The question here is at which share of Te replaced by S the volume per atom of PbTe (rock salt) reaches 25.47 Å³, within 0.40 Å³, and we answer it with PET-OMAD-S calculations in UPET 0.3.1. Only the settings 0, 25, 50, 75 and 100 % are available for runs, so the search is limited to these.

Starting from 50 %, the result is 29.97 Å³. Because the result is too high and the trend is not yet known, a second calculation follows at 75 %, with 28.04 Å³.

The direction is right but the step was too small. Going further to 100 % gives 25.74 Å³. That is close enough to the target of 25.47 Å³, and no further runs are needed.